Tuning the density of states near the Fermi level of W2Mo (CdI2 type) by adjusting the thickness of a film with (10-10) faces

We set out to find which thickness of a film with (10-10) faces gives W2Mo (CdI2 type) a density of states near the Fermi level of 0.9 states/eV per atom, within 0.1 states/eV per atom, by calculating with LDA in SIESTA. Before any of these values were calculated, the structures were relaxed using PBEsol. Any answer has to come from a short list, since runs are available at 3.9, 7.7, 11.6 and 15.4 Å and nowhere in between.

The first run, at 11.6 Å, gives 0.7 states/eV per atom.

This is below the target, but one run alone cannot say in which direction to move. A second run at 7.7 Å gives 0.9 states/eV per atom.

That is within the tolerance, so the search stops here.